**Electron affinity of SnBiSbTe4 (single layer) versus strain along the line at right angles to a shortest lattice vector under uniaxial stress: search for a target value**

For SnBiSbTe4 (single layer), the strain along the line at right angles to a shortest lattice vector under uniaxial stress giving an electron affinity of 4.87 eV (within 0.01 eV) is determined by LDA calculations in GPAW 26.7.0. The underlying structures come from a prior relaxation with PBE. Calculations are available only at 0, +1, +2 and +3 %.

We start at 0 % and obtain 4.68 eV. With the value of the first run too low at the extreme setting, the search can proceed in one direction only. It continues with +2 %, giving 4.80 eV. Fitting a straight line to the last two runs puts the target near +3.2 %. At +3 %, the nearest available setting, the result is 4.87 eV. This satisfies the target within tolerance, and the search ends.